The task is to find the strain along [0001] under uniaxial stress at which the mean nearest-neighbour distance of ZrSiC2 (R3m) reaches 1.9700 Å, within 0.0008 Å. PBEsol calculations in Quantum ESPRESSO 7.5 provide the answer. We can run calculations only at 0, +0.75, +1.5 and +2.25 %.

We start at +0.75 % and obtain 1.9750 Å. The current result is too high, and stretching a crystal usually moves its atoms apart. The search therefore tries 0 % next and obtains 1.9702 Å. This lies within the tolerance around the target of 1.9700 Å, so the search stops after two runs.